Question: at which pressure does the minimum direct gap of Si2GeSnO8 (Imm2) reach 3.206 eV, within 0.030 eV? Calculations with PBEsol in VASP 6.6.1 are used to answer it. The settings at which a run can be performed are 0, 5, 10 and 15 GPa, and no intermediate values are available.

At 0 GPa, the first calculation yields 2.573 eV. The first run used the outermost setting and gave a value that is too low. Only settings on one side remain, so the next run uses 5 GPa. It gives 2.803 eV. A straight line through the last two runs reaches the target at about 13.8 GPa. The nearest available setting is 15 GPa, which gives 3.225 eV. The value is within the tolerance. The search ends.

For reference, the runs described above are listed below in order of execution.

```
pressure (GPa)  minimum direct gap (eV)
0                                 2.573
5                                 2.803
15                                3.225
```